Goal: pick, from 11 crystals of two elements, a crystal with an elastic constant C33 of 41 GPa within 9 GPa. The elastic constant C33 comes from PET-OMAD-S runs in UPET 0.3.1, one candidate at a time.

Earlier calculations supply the mean nearest-neighbour distance for every candidate. The table collects these values.

| candidate | structure | mean nearest-neighbour distance (Å) |
|---|---|---|
| Ca5Bi3 | P6_3/mcm | 3.1754 |
| PdTe2 | CdI2 type | 2.7119 |
| BeH2 | rutile | 1.5676 |
| V2C | P-3m1 | 2.0064 |
| HgPd5 | P3m1 | 2.7475 |
| SrGe2 | CdI2 type | 2.7529 |
| AlAg8 | I4/mmm | 2.8222 |
| Si5Sn2 | R3m | 2.4307 |
| BaZn | R-3m | 3.4607 |
| LaCu5 | P6/mmm | 2.5760 |
| Ga4Ag3 | I4/mmm | 2.8499 |

Earlier results show a trend within crystals of two elements. A larger mean nearest-neighbour distance mostly comes with a lower elastic constant C33, which points to the next candidate.

The first candidate is V2C, with an elastic constant C33 of 422 GPa. That is too high, so the next candidate has a larger mean nearest-neighbour distance: Ca5Bi3, at 3.1754 Å. It gives 49 GPa. Ca5Bi3 meets the target with 49 GPa, after two runs.